Among 13 films that contain manganese, we search for one with a maximum atomic spin moment of 2.225 μB, within 0.070 μB. Candidates are calculated one at a time with PBE in Quantum ESPRESSO.

From earlier calculations, the candidates have the following mean nearest-neighbour distances.

| candidate | crystal structure | film | mean nearest-neighbour distance (Å) |
|---|---|---|---|
| V2Mn2O7(110) | C2/m | 10.2 Å | 1.7947 |
| Mn2RuSi(110) | F-43m | 4.1 Å | 2.4942 |
| CaMnO3(100) | Pnma | 5.4 Å | 1.9018 |
| ScMnAu4(010) | C2/m | 7.2 Å | 2.7374 |
| MnNi2Ge(110) | Heusler | 4.1 Å | 2.4614 |
| MnB(001) | – | 8 Å, Mn at the surface | 1.9347 |
| MnCuSb(100) | – | 8 Å, Mn at the surface | 2.6308 |
| Mn3CrB4(001) | – | 8 Å, Cr at the surface | 1.9354 |
| MnCoPb(11-20) | P6_3/mmc | 6.7 Å | 2.6354 |
| MnPBr(100) | Pca2_1 | 5.8 Å | 2.3301 |
| Mn2ZnAl(110) | P4/mmm | 3.9 Å | 2.6094 |
| MnFeTe2(11-20) | P-3m1 | 4.1 Å | 2.6790 |
| MnNi2Sn(110) | Heusler | 4.3 Å | 2.5164 |

The choice is guided by earlier results for films that contain manganese: where the mean nearest-neighbour distance is larger, the maximum atomic spin moment is mostly larger as well.

The maximum atomic spin moment of ScMnAu4(010), the first candidate, comes out as 4.084 μB. The value is above the target. A candidate with a smaller mean nearest-neighbour distance, CaMnO3(100) at 1.9018 Å, gives 2.224 μB. The result is within tolerance, and the search ends with this crystal after two runs.